This search looks for the biaxial strain in the (001) plane that gives AlN (rock salt) a density of 4.254 g/cm³, within 0.009 g/cm³. All runs use mBEEF in VASP 6.6.1. Calculations can be done for -3.6, -2.4, -1.2 and 0 % and for no other settings.

The first run is at 0 %. It gives 4.190 g/cm³. The result is too low. From physics, stretching a crystal usually lowers its density. That points to −1.2 % as the next setting. −1.2 % gives 4.250 g/cm³. This is close enough. The search is complete after two runs.